Share of Sn replaced by Ti and the lattice parameter a of SnO2 (rutile)

We seek the share of Sn replaced by Ti for which the calculated lattice parameter a of SnO2 (rutile) equals 4.772 Å within 0.009 Å. All runs use PBEsol in the unnamed code. Only the settings 0, 25, 50, 75 and 100 % can be computed.

We begin at 50 %, which yields 4.682 Å. With the value below the target and no trend yet known, the next run is at 75 %. It yields 4.644 Å. Since the last step led away from the target, the next run is at 0 %, on the other side. It yields 4.769 Å. The target is reached within the tolerance after three runs, and the search ends here.